The question is which of 13 crystals of four elements has a mean nearest-neighbour distance of 2.00 Å, within 0.02 Å. The mean nearest-neighbour distance is calculated with LDA in SIESTA, one candidate at a time.

Each candidate's mean atomic mass is known beforehand and listed here.

| candidate | structure | mean atomic mass (u) |
|---|---|---|
| Mg3HgSe2S2 | P3m1 | 62 |
| AlNi2AgTe4 | I-42m | 95 |
| MgHgPBr | R3m | 84 |
| MgZnPI | P3m1 | 62 |
| ZnGa4CdO8 | F-43m | 42 |
| CuAgPdSn | F-43m | 99 |
| ZrHf2W2N5 | Imm2 | 89 |
| GaInAsP | Pmc2_1 | 73 |
| WMoP2Br2 | P-6m2 | 84 |
| LiNb2AgO6 | R3 | 40 |
| Hf2TiNiSi4 | Pm | 72 |
| Ti3Ge2SnC2 | P3m1 | 54 |
| MgZn2Ga2O6 | R3m | 36 |

The choice of candidates rests on earlier results for crystals of four elements: those with a higher mean atomic mass mostly have a larger mean nearest-neighbour distance.

I started with ZrHf2W2N5. Its mean nearest-neighbour distance comes out as 2.17 Å.

Since the value is too high, the next choice is GaInAsP, whose mean atomic mass is lower at 73 u. The result is 2.42 Å.

Contrary to expectation from mean atomic mass, the result for GaInAsP lies further from the target. The search continues with another candidate. Since the value is too high, the next choice is LiNb2AgO6, whose mean atomic mass is lower at 40 u. The result is 1.96 Å.

The linear estimate from the last two results is a mean atomic mass of about 43 u. The closest remaining candidate is ZnGa4CdO8, at 42 u, giving 1.99 Å.

So this crystal is the one that was wanted, and no further candidates need to be checked.